For 12 crystals that contain rubidium, the aim is to find one with a bulk modulus of 59.59 GPa (tolerance 5.00 GPa). The bulk modulus was obtained one candidate at a time, using MACE-MPA-0 in MACE 0.3.16.

For each candidate, formation energy is already known from earlier calculations and is listed here:

```
candidate,structure,formation energy (eV/atom)
Rb2TaNbO6,Fm-3m,-2.609
CsRb5Br2O2,I4/mmm,-1.368
Cs2Rb2Br2O,I4/mmm,-1.511
Rb2KTa2NbO9,P3m1,-2.681
RbHf2InO6,P4/mmm,-2.724
RbAlGeO4,P6_3,-2.423
Rb4VS4,P-43m,-1.052
RbKSb2O6,P4/mmm,-1.606
RbIO4,F-43m,-0.830
RbHf2GaO6,P4/mmm,-2.808
RbLiSO4,P6_3,-2.060
Rb3K3Bi2,P-6m2,-0.344
```

Previous results on crystals that contain rubidium were used as a guide. For these, a higher formation energy has mostly been accompanied by a lower bulk modulus. The search begins with RbIO4. Its bulk modulus comes out as 11.51 GPa. This is too low, so a crystal with a lower formation energy is taken next: Cs2Rb2Br2O, with a formation energy of -1.511 eV/atom. It gives 13.12 GPa. To bring the result up, RbLiSO4 was tried, having a lower formation energy of -2.060 eV/atom. It gives 35.42 GPa. Taking the last two results as a straight line, the target corresponds to a formation energy of roughly -2.655 eV/atom. Rb2KTa2NbO9 (-2.681 eV/atom) is the nearest remaining candidate, and 98.60 GPa is obtained for it. From a straight line through the two most recent results, a formation energy of about -2.298 eV/atom is expected to meet the target. RbAlGeO4, with -2.423 eV/atom, is nearest among those left and yields 57.65 GPa. The result lies within tolerance, so this is the crystal being searched for.